For Na6BiSb (P-6m2), we search for the strain along [0001] under uniaxial stress that yields a volume per atom of 27.87 Å³ within 0.04 Å³, running LDA calculations in SIESTA. Runs are available at -1, 0, +1 and +2 % and at no other settings.

Starting at 0 %, we find 28.13 Å³. The current result is too high, and stretching a crystal usually gives it more volume. The next run therefore uses −1 % and yields 27.89 Å³. The value now falls within the tolerance, which ends the search after two runs.